Selecting one of the crystals that contain mercury by elastic constant C12

Among 15 crystals that contain mercury, one is sought whose elastic constant C12 equals 61.4 GPa to within 0.7 GPa. Calculations with Stillinger-Weber in LAMMPS 22 Jul 2025 are made for a single candidate at a time. The candidates and their mean nearest-neighbour distance, as obtained in earlier calculations, are tabulated below.

| candidate | mean nearest-neighbour distance (Å) |
|---|---|
| ZnHg4S5 (I-4m2) | 2.482 |
| Cd3Hg3Te4Se2 (P3m1) | 2.714 |
| Hg5TeS4 (I-4m2) | 2.565 |
| ZnHgSe2 (P3m1) | 2.497 |
| Cd3HgTe2Se2 (P3m1) | 2.670 |
| Zn3Hg3TeSe3S2 (P31m) | 2.472 |
| Zn2CdHgTe4 (I-4) | 2.688 |
| Zn4Hg4SeS7 (P3m1) | 2.421 |
| Hg5Te4S (R3m) | 2.712 |
| Hg4Te3Se (P3m1) | 2.733 |
| CdHgS2 (P-4m2) | 2.530 |
| Hg6SeS5 (P-4m2) | 2.546 |
| Zn2HgTeSe2 (P3m1) | 2.507 |
| CdHg4S5 (I-4m2) | 2.534 |
| Zn3HgTe3Se (R3m) | 2.613 |

For crystals that contain mercury, previous results indicate that the elastic constant C12 is mostly lower where the mean nearest-neighbour distance is larger, and the search makes use of this.

1. The first candidate is Zn3Hg3TeSe3S2, whose elastic constant C12 comes out at 50.1 GPa.
2. The value falls short of the target, so the next candidate should have a smaller mean nearest-neighbour distance. Zn4Hg4SeS7, at 2.421 Å, gives 61.8 GPa.

This crystal is therefore the one being looked for.